Objective: identify which of 12 crystals that contain sulfur has a density of 8.1 g/cm³, within 0.2 g/cm³. The density is calculated with PBEsol in VASP, one candidate at a time.

Each candidate's mean atomic mass is available in advance, as listed:

| candidate | mean atomic mass (u) |
|---|---|
| Cs2HgS2 (Pbam) | 106.1 |
| Pb5TeSe2S2 (Amm2) | 138.6 |
| PtTeS (F-43m) | 118.2 |
| ZrPtTe2S2 (Cm) | 100.9 |
| RbLaTi2S6 (P4/mmm) | 51.2 |
| Cd4SnSe3S2 (R-3m) | 86.9 |
| ZnCu2GeSe2S2 (Fmm2) | 60.9 |
| Ge4SeS3 (Cmmm) | 58.2 |
| Ba2CuS3 (P-6) | 72.4 |
| In2TeS2 (I4_1md) | 84.3 |
| CaZnSeS (R3m) | 54.1 |
| CrAgS2 (C2/m) | 56.0 |

Guide for crystals that contain sulfur: a higher mean atomic mass mostly means a higher density, according to earlier results.

First run: Cs2HgS2, giving 4.9 g/cm³. Since the value falls short of the target, Pb5TeSe2S2 is chosen next for its higher mean atomic mass of 138.6 u. Result: 8.1 g/cm³. This crystal satisfies the requirement, so no further candidates are checked. Total: two runs.